Selection from crystals of space group R3m that contain sulfur by longitudinal speed of sound

Which of 11 crystals of space group R3m that contain sulfur has a longitudinal speed of sound of 3.44 km/s, within 0.08 km/s, is examined here with PET-OMat-S in UPET, the longitudinal speed of sound being calculated for one candidate at a time.

As a starting point, the mean nearest-neighbour distance of each candidate, as determined in earlier calculations, is shown below.

\begin{tabular}{lr}
\hline
candidate & mean nearest-neighbour distance (Å) \\
\hline
MgHg4SeS4 & 2.5699 \\
Ni2SeS & 2.2907 \\
Be3Cd2TeS4 & 2.2504 \\
Mg5Hg3Se4S4 & 2.5537 \\
Mg2TeS & 2.5572 \\
MgZn2Cd2S5 & 2.4235 \\
ZnCd4Te3S2 & 2.6560 \\
Zn5Hg2Te6S & 2.6516 \\
CuGeTeS & 2.6207 \\
NbCu3Se3S & 2.3802 \\
YNbCS & 2.3973 \\
\hline
\end{tabular}

Among crystals of space group R3m that contain sulfur, a larger mean nearest-neighbour distance has been found in earlier results to go mostly with a lower longitudinal speed of sound, and the selection was guided accordingly. Calculation of CuGeTeS as the first candidate yields 3.84 km/s. The value is too high, and ZnCd4Te3S2, having a larger mean nearest-neighbour distance of 2.6560 Å, is therefore examined. It gives 3.46 km/s. This crystal is therefore the one that was sought, and the search was concluded after two runs.